# Which share of Se replaced by Te gives the target lattice parameter a in Pt2SnSe4S2 (single layer)

Runs in GPAW 26.7.0 with r2SCAN are used to find the share of Se replaced by Te at which the lattice parameter a of Pt2SnSe4S2 (single layer) comes to 6.6626 Å, to within 0.0200 Å. No setting other than 0, 25, 50, 75 and 100 % can be run.

At 0 %, the first calculation gives 6.3677 Å. Since the first run sat at the edge of the available settings and its value was too low, the remaining settings all lie on one side. Of these, 25 % is tried next and gives 6.4426 Å. Drawing a straight line through the last two results puts the target near 98 %. At 100 %, the nearest available, the value is 6.6742 Å. This is close enough: 6.6742 Å at 100 %. Three runs were needed.

Summary of every run, earliest first.

| share replaced (%) | a (Å) |
|---|---|
| 0 | 6.3677 |
| 25 | 6.4426 |
| 100 | 6.6742 |